This search asks which of 10 films that contain sulfur reaches an ionisation energy of 5.466 eV, within 0.090 eV. We use revTPSS in VASP and calculate one candidate at a time. Keep in mind that a different method, PBE, was used to relax the crystal structures before these calculations were done. Before starting, it helps to look at the band gap of the candidates, which earlier calculations have already provided.

```
candidate       crystal structure    film  band gap (eV)
Li4SeS(11-20)                R-3m  10.4 Å           3.38
SnS(010)                     Pnma  10.1 Å           0.95
Ba2SO(11-20)                 P3m1   9.2 Å           2.41
Cd2SeS(11-20)                P3m1   8.6 Å           1.85
Cd3TeSeS(010)                Imm2   8.9 Å           1.30
Mg4CdS5(11-20)                R3m   6.1 Å           2.89
NaBiS2(11-20)                R-3m   8.1 Å           2.02
SnPbTeS(11-20)                R3m   8.8 Å           1.02
NaS(10-10)                  P-62m  17.7 Å           0.58
Mg2SeS(11-20)                P3m1  10.4 Å           3.31
```

For films that contain sulfur, earlier results show that the band gap and the ionisation energy mostly rise together, so that a larger band gap goes with a higher ionisation energy. We used this trend to pick the next candidate.

First we calculate SnS(010), which gives 5.139 eV. We need to bring the value up, so the next crystal should have a larger band gap. We pick Cd3TeSeS(010) (1.30 eV) and get 5.464 eV. This crystal fulfils the target of 5.466 eV. It is the one we were looking for, found after two runs.